Target volume per atom of Sr3Ti2SnO9 (Cmmm) and the corresponding biaxial strain in the (001) plane

Calculations with PBEsol in VASP were used to find the biaxial strain in the (001) plane at which Sr3Ti2SnO9 (Cmmm) attains a volume per atom of 12.356 Å³, within 0.020 Å³. Results can be obtained at 0, +0.8, +1.6 and +2.4 %, and at no other settings.

The calculation at +0.8 %, the first of the series, gave 12.503 Å³.

Because stretching a crystal usually gives it more volume, a value that is too high indicates on which side the next setting should lie. Accordingly, 0 % was tried, with a result of 12.362 Å³. This result is within the tolerance, so the search was concluded.